For MgSiO3 (C2/c), the strain along [010] under uniaxial stress is varied until the calculated transverse strain equals 0.294 % within 0.050 %. All runs use PET-OMAD-S in UPET. Calculations are available only at the settings -2, -1, +1 and +2 %.

Starting at -2 %, the calculation produces 0.552 %. It is established that a crystal that is stretched in one direction usually shrinks across it. Since the value so far is too high, the search moved to +1 %, where the calculation gave -0.260 %. A straight line through the last two runs reaches the target at about -1.0 %. The nearest available setting is -1 %, which gives 0.271 %. Since this value is within the tolerance of the target value, no further runs are needed.